The goal is a crystal with a maximum atomic spin moment of 2.0 μB, within 0.1 μB, from a pool of 11 crystals of space group R3m. Calculations with PBE, run in CP2K, check the candidates one by one.

Earlier calculations give the density of states near the Fermi level of each candidate, as listed below.

\begin{tabular}{lr}
\hline
candidate & DOS within 0.2 eV of the Fermi level (states/eV per atom) \\
\hline
CrCd2FePt2 & 0.719 \\
Fe2CoPt & 0.775 \\
ZrRuPb2O6 & 0.290 \\
HfCrNO & 0.421 \\
Mn2NiAuSb2 & 0.205 \\
Mn2NiAuAs2 & 0.223 \\
VGe2Pb & 0.599 \\
CoNi3N & 1.084 \\
MnCrCd2Pt2 & 0.539 \\
Mn2NiAuBi2 & 0.214 \\
MnCdO2 & 0.153 \\
\hline
\end{tabular}

Among crystals of space group R3m, a higher density of states near the Fermi level has mostly gone with a smaller maximum atomic spin moment in earlier results, and the search uses this to pick candidates. Calculated first, Mn2NiAuSb2 yields a maximum atomic spin moment of 4.7 μB. Since the result is too high, the search turns to CrCd2FePt2, whose density of states near the Fermi level is higher at 0.719 states/eV per atom. Its result is 4.1 μB. The result lies above the target. We move to a crystal with a higher density of states near the Fermi level, CoNi3N (1.084 states/eV per atom), and get 0.0 μB. The value falls short, which calls for a lower density of states near the Fermi level. Next comes Fe2CoPt, with 0.775 states/eV per atom, and it yields 2.9 μB. After four runs, the search stops here. The pattern in the data, together with the rule behind the search, places the wanted density of states near the Fermi level somewhere between 0.775 states/eV per atom and 1.084 states/eV per atom. None of the remaining candidates lies in that interval, and the best result so far is 2.9 μB, for Fe2CoPt.